This section finds the pressure that gives TlBi (CsCl type) a lattice parameter a of 3.9241 Å. The tolerance is 0.0020 Å. r2SCAN calculations in VASP are used. Calculations can be done at 0, 0.5, 1 and 1.5 GPa only.

The search begins at 0 GPa, which gives 3.9547 Å.

The value so far is too high. Since pressure usually shortens the lattice parameters, the next setting is 1 GPa. It gives 3.9241 Å.

The target is met within the tolerance, and the search is complete.